## Searching films with (100) faces that contain vanadium for a target work function

Among 9 films with (100) faces that contain vanadium, one with a work function of 3.44 eV, within 0.08 eV, was searched for by calculating candidates one by one with PBEsol in GPAW 26.7.0. Values of the mean nearest-neighbour distance from earlier calculations are available for all candidates and are collected in the table below.

```
candidate      crystal structure                     film  mean nearest-neighbour distance (Å)
ZrVP(100)                   Pnma                   13.1 Å                                 2.49
Zr5Ti3V2(100)                  –    8 Å, V at the surface                                 2.78
TiVSi2(100)                 Immm                    3.4 Å                                 2.50
V5Se2O8(100)                   –  11 Å, Se at the surface                                 1.92
VSbTe4(100)               Pmn2_1                    7.2 Å                                 2.61
VMoGe4(100)               P2_1/m                   12.6 Å                                 2.55
ScVAlAs(100)              Pmn2_1                    5.6 Å                                 2.56
VO2(100)                  rutile                   11.3 Å                                 1.85
V5S2O8(100)                    –   11 Å, S at the surface                                 1.90
```

For films with (100) faces that contain vanadium, earlier results indicate that the work function is mostly smaller where the mean nearest-neighbour distance is larger. This served as a guide in the search.

We began with VO2(100), whose work function comes out as 5.79 eV. Being too high, the value calls for a larger mean nearest-neighbour distance. For Zr5Ti3V2(100), with 2.78 Å, the result is 3.48 eV. Accordingly, this is the crystal being sought, found after two runs.